For TiMoN2 (P-3m1), which strain along [1-100] under uniaxial stress gives a Fermi velocity of 3.50 ×10⁵ m/s within 0.02 ×10⁵ m/s? Calculations with PBE in VASP decide. Given: calculations can be carried out at 0, +1, +2 and +3 % and at no intermediate or further setting.

The first run is at 0 % and gives 3.58 ×10⁵ m/s. Since the first run already sat at an end of the range and came out too high, every remaining candidate lies on one side of it. Next: +1 %. Result: 3.49 ×10⁵ m/s. The result lies within the tolerance around the target 3.50 ×10⁵ m/s. The search stops after two runs.